## The density of states near the Fermi level of films that contain titanium and the search for a set value

The task: find, among 9 films that contain titanium, one with a density of states near the Fermi level of 0.92 states/eV per atom, to within 0.03 states/eV per atom. Each candidate is calculated separately with PBEsol in VASP 6.6.1.

Each candidate's mean nearest-neighbour distance has been calculated before. The values are listed below.

| candidate | crystal structure | film | mean nearest-neighbour distance (Å) |
|---|---|---|---|
| Ti2Si3Ge(110) | C222_1 | 11.9 Å | 2.52 |
| HfTiN(110) | Pmn2_1 | 8.0 Å | 2.07 |
| TiCu(001) | P4/nmm | 11.7 Å | 2.55 |
| TiSi(10-10) | NiAs type | 11.8 Å | 2.51 |
| NaLiTi2O4(010) | C2/m | 5.8 Å | 1.97 |
| TiTaC2(10-10) | R-3m | 3.6 Å | 2.05 |
| TiCuRuW(110) | P4mm | 4.4 Å | 2.55 |
| Ti3Sn2Sb2(001) | C2/m | 16.1 Å | 2.72 |
| TiCd(100) | P4/nmm | 10.0 Å | 2.76 |

In films that contain titanium, mean nearest-neighbour distance and density of states near the Fermi level mostly rise together: a larger mean nearest-neighbour distance goes with a higher density of states near the Fermi level. Earlier results show this, and we use it here.

1. For NaLiTi2O4(010), the first candidate, the density of states near the Fermi level is 0.37 states/eV per atom.
2. Below the target. Next candidate: TiCuRuW(110), with a larger mean nearest-neighbour distance of 2.55 Å. Result: 0.91 states/eV per atom.

So this is the crystal we were looking for.